## Search over biaxial strain in the (0001) plane for the minimum direct gap of W4Se7S (P3m1)

At which biaxial strain in the (0001) plane does W4Se7S (P3m1) have a minimum direct gap of 1.467 eV? Tolerance 0.030 eV. Runs use PBE in CP2K. Note on geometry. Relaxed earlier with PBE+D3(BJ), a different method. We can compute at -2.4, -1.2, 0, +1.2 and +2.4 % and at no other settings.

Started at 0 %. Result: 1.099 eV.

Too low. Probe at -2.4 % to find the direction. It gives 1.462 eV.

This is within the tolerance of the target. The search ends.